Among 9 crystals of space group P3m1, one is sought whose transverse speed of sound equals 1.983 km/s within 0.090 km/s. Each candidate is calculated in turn with PET-OMat-S in UPET 0.3.1. From earlier calculations, the mean nearest-neighbour distance is known for every candidate. The values are shown below.

\begin{tabular}{lr}
\hline
candidate & mean nearest-neighbour distance (Å) \\
\hline
MnCuPt & 2.6111 \\
Mg5HgTe4Se2 & 2.7156 \\
ScAlAs2 & 2.5243 \\
NiAuPdSn & 2.5445 \\
InNi3AuBi & 2.6627 \\
Al3CuIr & 2.4897 \\
ScGa2N3 & 1.9921 \\
Nb3WMo2C3 & 2.1556 \\
ScAl2GaN4 & 1.9466 \\
\hline
\end{tabular}

Earlier results for crystals of space group P3m1 show that those with a larger mean nearest-neighbour distance mostly have a lower transverse speed of sound. This guides the choice of candidates.

The first calculation is made for InNi3AuBi and yields 1.402 km/s. Since the result is below the target, a crystal with a smaller mean nearest-neighbour distance is chosen next. This is ScAlAs2, whose mean nearest-neighbour distance is 2.5243 Å, and its result is 1.912 km/s. The search is complete: ScAlAs2 gives 1.912 km/s, close enough to 1.983 km/s, after two runs.